Given 12 crystals that contain barium, we look for one whose formation energy equals -1.56 eV/atom within 0.10 eV/atom, calculating candidates one by one with MACE-MPA-0 in MACE.

The volume per atom of each candidate is known from earlier calculations and is listed below.

| candidate | structure | volume per atom (Å³) |
|---|---|---|
| Ba2ScTaO6 | Pmm2 | 14.542 |
| Ba2Hf2S3O3 | Fmmm | 19.798 |
| BaCaAl4Si2Pb2 | P3m1 | 25.968 |
| Ba2SrRu3O9 | P4/mmm | 13.142 |
| Ba2Zr7O16 | R-3 | 13.636 |
| Ba3SrTaNbS9 | P3m1 | 27.751 |
| BaNiCuP2 | I-4m2 | 19.252 |
| BaSrZr2O6 | Imm2 | 14.919 |
| Ba3SrHf4O12 | Im-3m | 14.701 |
| PaBa2SmO6 | Fm-3m | 18.069 |
| Ba2TiNbS6 | P-3m1 | 23.729 |
| Ba3Ta2PbO9 | P-3m1 | 16.475 |

The choice is guided by a trend seen in earlier results for crystals that contain barium: a larger volume per atom mostly comes with a higher formation energy.

We begin with Ba3Ta2PbO9 and obtain -2.85 eV/atom. The result falls short of the target. We therefore choose Ba2TiNbS6, whose volume per atom is larger (23.729 Å³), and obtain -1.56 eV/atom. Since this agrees with the target -1.56 eV/atom, the crystal sought has been found.